Dependence of the work function of TaNbCN (P3m1) on the thickness of a film with (11-20) faces

To find the thickness of a film with (11-20) faces for which the work function of TaNbCN (P3m1) is 4.091 eV (within 0.009 eV), I ran a series of r2SCAN calculations in VASP. Only 4.5, 6, 7.5 and 9 Å can be used as settings.

The first run, at 7.5 Å, gives 4.208 eV.

The first result exceeds the target. To find out which way to go, I made a second run at 4.5 Å and obtained 4.048 eV.

Because the results at 4.5 Å and 7.5 Å lie on either side of the target, I tried 6 Å next. This gives 4.092 eV.

That is close enough to the target of 4.091 eV, and no further runs were needed.